Searching among films with (0001) faces for a given work function

The task is to find, among 12 films with (0001) faces, one whose work function is 3.88 eV within 0.06 eV. Candidates are calculated one by one with r2SCAN, using VASP.

Each candidate has a mean nearest-neighbour distance known from earlier calculations. These values appear in the following table.

```
candidate,crystal structure,film,mean nearest-neighbour distance (Å)
Ti3Pb(0001),P6_3/mmc,4.7 Å,2.780
BaPb3(0001),R-3m,14.2 Å,3.373
MoSi2(0001),P6_222,6.6 Å,2.512
NbMo3(0001),R-3m,3.7 Å,2.461
WMo2(0001),CdI2 type,5.4 Å,2.532
Al(0001),P6_3/mmc,4.7 Å,2.808
AlRh3(0001),P6_3/mmc,8.6 Å,2.606
Zr(0001),P6/mmm,5.2 Å,2.895
GaP(0001),R-3m,19.1 Å,2.302
Ti3Sn(0001),P6_3/mmc,9.4 Å,2.813
LiZn3(0001),P6_3/mmc,4.3 Å,2.646
La(0001),hcp,11.9 Å,3.591
```

Earlier results for films with (0001) faces show that those with a larger mean nearest-neighbour distance mostly have a smaller work function. This trend guides the choice of candidates.

For La(0001), the first candidate, the calculation gives 3.27 eV. With the last value too low, Zr(0001) is taken next, as its mean nearest-neighbour distance (2.895 Å) is smaller. The calculation yields 3.75 eV. Fitting a straight line to the last two results gives about 2.707 Å as the mean nearest-neighbour distance for the target. With 2.646 Å, LiZn3(0001) is the nearest candidate left, and it comes out at 3.89 eV. With this result inside the tolerance, the search among the crystals stops here.